Calculations with MACE-MPA-0 in MACE 0.3.16 were run to find the biaxial strain in the (001) plane that brings the in-plane stress of HfTi3Si4 (Pm) to -3.9 GPa, within 0.5 GPa. For this search, the permitted settings are -2, -1, +1 and +2 % and no others.

Starting at +1 %, the calculation yields 2.4 GPa.

It is known that more stretching needs more tensile stress. As the current value is too high, the next setting is -1 %, and it gives -2.5 GPa.

The last two runs, joined by a straight line, point to about -1.6 %. Taking the nearest setting, -2 %, gives -5.1 GPa.

Neither -2 % nor -1 % comes within the tolerance, although their results enclose -3.9 GPa and no setting lies between them. Of the two, -2 % is closer, with -5.1 GPa. Interpolating linearly gives about -1.5 % as the point where -3.9 GPa would be reached.